At which strain along a shortest lattice vector under uniaxial stress does the band gap of As4Se3S3 (single layer) reach 3.257 eV, within 0.010 eV? This is answered by calculations with GLLB-SC in GPAW. All calculations start from structures that were relaxed earlier with PBEsol. The possible settings for a run are limited to 0, +1, +2 and +4 %, so the answer has to be found among these values.

The first run, at 0 %, gives 3.004 eV.

The starting setting was the most extreme one available, and the value it produced was too low. It follows that the answer must lie among the settings on one side only. The next step therefore takes +1 %, with the result 3.077 eV.

A linear estimate from the last two points puts the target near +3.5 %, so the run is made at +4 %, the closest setting available, and gives 3.260 eV.

This value satisfies the tolerance, so the protocol stops at this point.